Calculations with Stillinger-Weber (LAMMPS 22 Jul 2025) are used to find the biaxial strain in the (001) plane that brings the mean nearest-neighbour distance of Si (Ia-3) to 2.312 Å, within 0.001 Å. Calculations are available only at the following settings: -2.4, -1.6, -0.8 and 0 %.

At 0 %, the initial calculation yields 2.320 Å.

The result so far is too high. Given that stretching a crystal usually moves its atoms apart, -0.8 % is chosen next and yields 2.318 Å.

The step went the right way but fell short. A run further on, at -2.4 %, yields 2.312 Å.

The target of 2.312 Å is thus reached within tolerance after three runs.